### Search for a given effective hole mass among crystals that contain tellurium

To find which of 11 crystals that contain tellurium came to an effective hole mass of 0.34 mₑ, within 0.03 mₑ, candidates were calculated singly in GPAW 26.7.0 with PBE+D3(BJ).

The following table lists the band gap of every candidate, as obtained in earlier calculations.

\begin{tabular}{lr}
\hline
candidate & band gap (eV) \\
\hline
In8Te2Se3S3 (Pm) & 0.45 \\
W2TeSe3 (P2\_1/m) & 0.68 \\
W2MoTeS5 (Cm) & 0.83 \\
Mg4TeSe2S (I-42m) & 2.55 \\
W4TeSe7 (Cm) & 0.82 \\
Y2TeSeO (R3m) & 0.39 \\
Al2Ga6TeSe7 (P3m1) & 0.53 \\
Ga6Te2Se3S (P321) & 0.63 \\
Al3Ga5Te8 (P3m1) & 0.32 \\
Al6Ga2Te3Se5 (Pm) & 0.88 \\
Al4Te2SeS (P3) & 0.86 \\
\hline
\end{tabular}

The search was guided by a trend seen earlier for crystals that contain tellurium: where the band gap was larger, the effective hole mass was mostly larger as well. For the first candidate, Ga6Te2Se3S, the result was 0.19 mₑ. Since the value fell short of the target, the next candidate was Al6Ga2Te3Se5, with a larger band gap of 0.88 eV. Its result was 0.31 mₑ. The search ended here, since this was the crystal that had been sought.